# Candidates among crystals that contain titanium with a prescribed bulk modulus

Among 12 crystals that contain titanium, one with a bulk modulus of 135 GPa, within 4 GPa, was searched for by calculating candidates one by one with PET-OMat-S in UPET 0.3.1. For each candidate, the table below lists the formation energy from earlier calculations.

| candidate | formation energy (eV/atom) |
|---|---|
| MgTiHg6 (P-6m2) | 0.04 |
| TiNi2PdSi8 (Cmmm) | −0.26 |
| TiAl2Co (R3m) | −0.14 |
| Ti4Pd7Ge6 (Im-3m) | −0.52 |
| ZrTi3Co4Sb4 (P-43m) | −0.67 |
| Ti3Ru2Mo (P4/mmm) | −0.52 |
| TiRu (CsCl type) | −0.75 |
| Hf3Ti2WN6 (Pm) | −1.49 |
| Ti2Ta2Si3Ge (Pmm2) | −0.36 |
| Ti2Al5Ag (Amm2) | −0.30 |
| TiTaNb2Rh4 (Amm2) | −0.52 |
| Ti2V3Ge3 (P6_3/mcm) | −0.40 |

In earlier results for crystals that contain titanium, those with a higher formation energy were mostly found to have a lower bulk modulus, and the candidates were selected accordingly.

For Ti4Pd7Ge6, the first candidate, the calculated bulk modulus is 140 GPa. Being too high, the value calls for a higher formation energy. For Ti2V3Ge3, with −0.40 eV/atom, the result is 138 GPa. This value for Ti2V3Ge3, 138 GPa, meets the target, completing the search.